# Selecting by maximum atomic spin moment from a set of single layers that contain tellurium

Calculations with PBE in VASP, one candidate at a time, are used to find which of 8 single layers that contain tellurium has a maximum atomic spin moment of 1.9 μB, within 0.1 μB.

Before the search, we gather the mean nearest-neighbour distance of each candidate from earlier calculations into a table.

```
candidate  mean nearest-neighbour distance (Å)
MnInBiTe4                                 2.94
FeTe                                      2.57
CrSiTe3                                   2.54
CrTe2                                     2.70
VWTeSe3                                   2.56
MnAlBiTe4                                 2.89
MnPTe3                                    2.52
MnGaBiTe4                                 2.87
```

We can be guided by a trend seen before in single layers that contain tellurium: those with a larger mean nearest-neighbour distance mostly have a larger maximum atomic spin moment.

1. The first candidate is MnGaBiTe4, and its maximum atomic spin moment comes out as 4.0 μB.
2. We are above the target, so we move to FeTe, with a smaller mean nearest-neighbour distance of 2.57 Å. Its result is 1.9 μB.

This crystal meets the requirement, and we stop here after two runs.